Which of 12 crystals of three elements has a Debye temperature of 821 K, within 30 K? The Debye temperature is calculated for one candidate at a time with SevenNet-0 in SevenNet 0.13.0. The candidates and their mean nearest-neighbour distance, as found in earlier calculations, are as follows.

| candidate | mean nearest-neighbour distance (Å) |
|---|---|
| TiCo6Mo (P4/mmm) | 2.53 |
| Lu3PbS4 (Pm-3m) | 2.78 |
| ZrGeO4 (Cmmm) | 1.96 |
| TaNbO4 (P2_1/c) | 2.03 |
| GaInSb2 (F-43m) | 2.76 |
| Ti3VC4 (Pm-3m) | 2.15 |
| ZrHf5C2 (C2) | 2.27 |
| Co2NiPt (Pmmm) | 2.47 |
| Ca3PbF8 (Pm-3m) | 2.42 |
| NiPdSi (P3m1) | 2.35 |
| Si2GeO6 (Cm) | 1.82 |
| TaNbMo4 (F-43m) | 2.79 |

Among crystals of three elements, a larger mean nearest-neighbour distance has mostly gone with a lower Debye temperature in earlier results, and the search uses this as a guide.

First, TaNbMo4 is calculated. Its Debye temperature is 209 K.

Too low, so ZrGeO4 is tried next, with a smaller mean nearest-neighbour distance of 1.96 Å. Its result is 618 K.

That is too low, so a crystal with a smaller mean nearest-neighbour distance comes next: Si2GeO6, whose mean nearest-neighbour distance is 1.82 Å. It gives 800 K.

With this result the target is met, and the search among the crystals is complete.